**Crystals that contain tungsten: screening for a given shear modulus**

This page records a search among 14 crystals that contain tungsten for a shear modulus of 134.24 GPa (tolerance 5.00 GPa). Calculations were done one by one with PET-OMat-S in UPET 0.3.1.

From earlier calculations I have the formation energy for every candidate:

| candidate | structure | formation energy (eV/atom) |
|---|---|---|
| Re3W | P4/mmm | 0.22 |
| NbW2C2N | P3m1 | −0.44 |
| NbWSi2Ge2 | Cmmm | −0.22 |
| Cr3Ga2W3 | Pmm2 | 0.12 |
| Cr2WMoN2 | P4mm | −0.24 |
| W5Ge3 | P6_3/mcm | 0.33 |
| TiWSi4 | F222 | −0.45 |
| CuPtW6 | Pm-3 | 0.15 |
| Hf2TaNbWC5 | Cm | −0.63 |
| CoIrW2Mo4 | Pm | 0.01 |
| TiWSi2Ge2 | Amm2 | −0.22 |
| TaReW2 | F-43m | −0.15 |
| Au7W | Fm-3m | 0.33 |
| ZrWMo2Si4 | Pmm2 | −0.24 |

Among crystals that contain tungsten, a higher formation energy has mostly gone with a lower shear modulus in earlier results, so I let that guide which candidate to try.

First candidate: Cr3Ga2W3, with 103.91 GPa.

That is too low, so next is a crystal with a lower formation energy: CoIrW2Mo4, with 0.01 eV/atom. It gives 99.24 GPa.

CoIrW2Mo4 did not follow the rule of thumb and moved away from the target, so formation energy alone does not decide it. The search goes on. To bring the value up I chose NbWSi2Ge2, with a lower formation energy (−0.22 eV/atom). It gives 125.39 GPa.

Since the result is below the target, I picked Cr2WMoN2, with a lower formation energy of −0.24 eV/atom. Its result is 134.97 GPa.

That matches the target of 134.24 GPa within the tolerance, so this crystal is the one, found after four runs.